# A wanted density of states near the Fermi level among crystals that contain ruthenium

We look for a density of states near the Fermi level of 0.862 states/eV per atom, within 0.020 states/eV per atom, among 10 crystals that contain ruthenium. Each candidate is calculated in turn with r2SCAN in the unnamed code.

For each candidate, the mean nearest-neighbour distance is already available from earlier work. The table lists them.

| candidate | structure | mean nearest-neighbour distance (Å) |
|---|---|---|
| TaCo3Ru3Mo | Pm | 2.5637 |
| V3Ru | Cmcm | 2.5406 |
| HfRuWC | P-6m2 | 2.3144 |
| AlRhRuW | P4mm | 2.5991 |
| AlRu3Mo2 | P4/mmm | 2.6296 |
| TiRuGe | P4/nmm | 2.5858 |
| Ti2RuMoN2 | Imm2 | 2.0745 |
| IrRu | P4/mmm | 2.6919 |
| PdRu3 | Cu3Au type | 2.6925 |
| Al3Rh2Ru | P4/mmm | 2.5606 |

To choose among the candidates, we use what earlier results show for crystals that contain ruthenium: a larger mean nearest-neighbour distance mostly comes with a higher density of states near the Fermi level.

We start with TiRuGe. Its density of states near the Fermi level comes out as 0.386 states/eV per atom. The value falls short, so the next choice is IrRu, with a larger mean nearest-neighbour distance of 2.6919 Å. It comes out at 0.868 states/eV per atom. The result is within the tolerance. This is the crystal we were searching for.